### A wanted in-plane stress for Mn3GaN (Pm-3m) by adjusting the biaxial strain in the (001) plane

At which biaxial strain in the (001) plane does the in-plane stress of Mn3GaN (Pm-3m) reach -4.199 GPa, within 0.900 GPa? Runs with MACE-MPA-0 in MACE answer this. Only the settings -3, -1.5, +1.5 and +3 % are available for calculation, and no values in between can be run.

The search begins at +1.5 %, with a result of 3.573 GPa.

It is known that more stretching needs more tensile stress. Because the current value is too high, the next run used -1.5 % and obtained -4.569 GPa. This is within the tolerance. The search is complete after two runs.